Among 14 crystals that contain platinum, a crystal with a density of 8.6 g/cm³ within 0.4 g/cm³ is sought. The density is calculated for one candidate at a time, with SevenNet-l3i5 in SevenNet 0.13.0. Known values of mean atomic mass for all candidates are given in the following table.

| candidate | structure | mean atomic mass (u) |
|---|---|---|
| Fe2PtIr | P4/mmm | 124.7 |
| AuPtGe2 | Pnnm | 134.3 |
| Al3Ga3Ni2Pt2 | Pm | 79.8 |
| Ga2Pt | P4/mmm | 111.5 |
| SrZnPt | Ima2 | 116.0 |
| NiPtRu2 | P4/mmm | 114.0 |
| Zn3Pt3Ge2 | Pm | 115.8 |
| Al5CuPt | Cm | 56.2 |
| NiPt2 | I4/mmm | 149.6 |
| Ni3PtSiPb | P3m1 | 101.1 |
| NiPtIr2Si4 | Pm | 93.8 |
| PtPbF6 | R-3m | 64.5 |
| MnCoPt2B2 | Cm | 87.6 |
| MnPt3 | Cu3Au type | 160.0 |

The choice is guided by earlier results for crystals that contain platinum, in which a higher mean atomic mass mostly came with a higher density.

Calculation of the first candidate, Fe2PtIr, yields 15.1 g/cm³. A lower mean atomic mass is sought because the last value is too high. The candidate Al3Ga3Ni2Pt2 (79.8 u) is taken and gives 8.7 g/cm³. This is the crystal that was looked for. The search is concluded after two runs.